### Pressure and the lattice parameter c of Si2GeC (P-6m2)

We look for the pressure that brings the lattice parameter c of Si2GeC (P-6m2) to 7.3045 Å (tolerance 0.0400 Å), calculating with rVV10 in VASP. Only the settings 0, 1, 2 and 3 GPa are available for runs.

We start at 0 GPa and obtain 7.6579 Å. Pressure usually shortens the lattice parameters. With the value so far too high, the search continues at 1 GPa, which yields 7.2895 Å. This matches the target of 7.3045 Å within tolerance. The search stops after two runs.